At what biaxial strain in its plane does ZnWO4 (single layer) have an electron affinity of 4.130 eV, to within 0.007 eV? I find out with calculations in GPAW, using PBEsol. Calculations can be done at -1, 0, +1 and +2 % and at no other settings.

Beginning with 0 %, I get 4.181 eV. This lies too high, but from one point I cannot tell which way the setting should move. A second run at +2 % gives 4.273 eV. From the last two runs, a straight line points to about −1.1 %. At −1 %, the nearest available setting, the result is 4.135 eV. This is within the tolerance, so I stop here.